# InAs (zinc blende) and the biaxial strain in the (001) plane needed for a target in-plane stress

We look for the biaxial strain in the (001) plane that brings the in-plane stress of InAs (zinc blende) to 0.914 GPa, within 0.100 GPa, using PBE calculations in VASP. Only the settings -2, -1, +1 and +2 % are available for calculation.

We start at +1 % and obtain 0.637 GPa.

The value so far is too low. Since more stretching needs more tensile stress, the next run moves to +2 %, which gives 1.266 GPa.

The target of 0.914 GPa lies between the results for +1 % and +2 %, two neighbouring settings, yet neither result falls within the tolerance. The closer one is +1 %, with 0.637 GPa. A straight line between the two results reaches the target at about +1.4 %.